## Finding a crystal with a required band gap among crystals that contain oxygen

The task is to find, among 16 crystals that contain oxygen, a crystal whose band gap is 1.8 eV, allowing a deviation of 0.2 eV. We calculate the candidates one after another with PBEsol in VASP 6.6.1.

Before we begin, it is helpful to see the formation energy of each candidate. The values in the table come from earlier calculations.

```
candidate,formation energy (eV/atom)
MnNiO3 (R3),-1.3939
Ba2Fe2Se2Cl2O (I4/mmm),-1.4180
NbGaO2 (R-3m),-1.8096
Na4SiGeO6 (Cm),-2.1300
Pt2SiO4 (spinel),-0.6643
WTeO6 (Fm-3m),-1.5250
LiAu3O2 (R-3m),-0.4535
RbLiTa2O6 (P4/mmm),-2.6569
W2MoO9 (P-3m1),-2.1081
Nb2SbAsO8 (P1),-2.1385
K2TiTeO6 (Amm2),-1.9246
SrHfO3 (R-3c),-3.5071
KBe2BO3F2 (R32),-2.8832
ScAl2BiO6 (P2_1/c),-2.5737
Na5NiSO2 (P4/mmm),-1.0759
Mg3B2O6 (Pnnm),-2.7515
```

Earlier results for crystals that contain oxygen show that those with a higher formation energy mostly have a smaller band gap. We use this trend to guide our choice.

A first calculation is made for W2MoO9. The result is 0.3 eV. We are below the target, so we look for a lower formation energy. The choice falls on RbLiTa2O6, with -2.6569 eV/atom, which gives 2.1 eV. A linear estimate from the last two results suggests a formation energy of roughly -2.5654 eV/atom. Among those left, ScAl2BiO6 is the nearest, at -2.5737 eV/atom. Its result is 1.8 eV. This is the crystal we were looking for, and the search ends here after three runs.